We searched 10 crystals of space group P4/mmm that contain antimony for a density of 7.1 g/cm³ (within 0.1 g/cm³). The density of each candidate was computed in turn with LDA in CP2K 2026.2.

The table below gives the mean atomic mass of each candidate, which is known beforehand.

<table>
<tr><th>candidate</th><th>mean atomic mass (u)</th></tr>
<tr><td>AlSb</td><td>74.4</td></tr>
<tr><td>Mg4Sb2Se</td><td>60.0</td></tr>
<tr><td>In2SbP</td><td>95.6</td></tr>
<tr><td>Tl2BiSb</td><td>184.9</td></tr>
<tr><td>Ga2SbP</td><td>73.0</td></tr>
<tr><td>InSb</td><td>118.3</td></tr>
<tr><td>Al2SbAs</td><td>62.7</td></tr>
<tr><td>GaInSbN</td><td>80.1</td></tr>
<tr><td>GaSb</td><td>95.7</td></tr>
<tr><td>Al2SbP</td><td>51.7</td></tr>
</table>

For crystals of space group P4/mmm that contain antimony, earlier results indicate that the density is mostly higher where the mean atomic mass is higher. We rely on this when choosing candidates.

Calculating Mg4Sb2Se first, we find a density of 3.8 g/cm³.

This is too low, so we turn to a crystal with a higher mean atomic mass: InSb, whose mean atomic mass is 118.3 u. It gives 7.5 g/cm³.

This is too high, so we turn to a crystal with a lower mean atomic mass: GaSb, whose mean atomic mass is 95.7 u. It gives 6.9 g/cm³.

Our results, together with the rule that guided the search, narrow the mean atomic mass of the wanted crystal to a window from 95.7 u to 118.3 u. No untried candidate lies in that window, so the search ends here after three runs. The closest result was 6.9 g/cm³ for GaSb.